We look for a crystal among 13 crystals of three elements with a mean nearest-neighbour distance of 2.8134 Å, to within 0.0300 Å. Each candidate is calculated separately, using r2SCAN in the unnamed plane-wave code. We already have the mean atomic mass for all candidates, as listed here.

```
candidate	mean atomic mass (u)
HfTi2N3 (I4/mmm)	53
RuBiO3 (cubic perovskite)	72
ZrNbN (P3m1)	66
SrZrO3 (I4/mcm)	45
TaVSi (P3m1)	87
AgAu5Sn6 (P-3m1)	150
MgNiO2 (P-6m2)	29
Tl2GeTe (I-42d)	152
Ta4VC5 (R-3m)	83
InCuSe2 (Ima2)	84
LiAlTe2 (P3m1)	72
CuPtMo2 (Pmm2)	113
Ga5Sb2As3 (Imm2)	82
```

Among crystals of three elements, a higher mean atomic mass has mostly gone with a larger mean nearest-neighbour distance in earlier results, and the search uses this to choose the next candidate.

First up is HfTi2N3, with a result of 2.1000 Å. The result is below the target. We move to a crystal with a higher mean atomic mass, AgAu5Sn6 at 150 u, and obtain 2.8269 Å. Since this matches 2.8134 Å within the tolerance, the search ends with this crystal.